We seek the pressure at which MnCrSe2 (P-3m1) attains a net spin moment per atom of 1.788 μB, within 0.007 μB, using PBE calculations in VASP. Calculations are, however, available only at 0, 2.5, 5 and 10 GPa, so the answer must be drawn from these settings alone.

At 0 GPa, the calculation yields 1.883 μB. 2.5 GPa is taken next, because the first run, made at the outermost setting, returned a value that was too high and so left only one direction open. The value at 2.5 GPa is 1.829 μB. A linear estimate from the last two points places the target near 4.4 GPa, so the next run is at 5 GPa, the closest setting available. It gives 1.791 μB. The result lies within the tolerance, so no further runs are needed.